# Matching a target Debye temperature within crystals that contain phosphorus

This section searches 12 crystals that contain phosphorus for a Debye temperature of 329.09 K, with a tolerance of 10.00 K. The Debye temperature is calculated for each candidate in turn, with PBE in VASP 6.6.1.

Earlier calculations provide the mean nearest-neighbour distance for all candidates, shown in the table.

```
candidate,mean nearest-neighbour distance (Å)
Al5As2P3 (I-4m2),2.4109
Ga3AsP2 (P3m1),2.3982
Sr6BiPN2 (Fm-3m),2.8008
In4PN3 (P-43m),2.2626
ScP (rock salt),2.6577
In4Sb3P (P-43m),2.7268
Cd4P6ICl (C2),2.4496
AlGaPN (Pmm2),2.0838
AlGaSbP (Pm),2.4656
BaCa2AsP (P4mm),2.8769
LiPSe2 (C2/m),2.4079
GaBSbP (R3m),2.1555
```

Earlier results for crystals that contain phosphorus show that those with a larger mean nearest-neighbour distance mostly have a lower Debye temperature. This guides the choice of the next candidate.

1. For the first candidate, In4Sb3P, the result is 203.79 K.
2. To bring the value up, a crystal with a smaller mean nearest-neighbour distance is chosen: AlGaSbP, at 2.4656 Å. It gives 323.07 K.

With this result the target is met, and the search among the crystals is complete.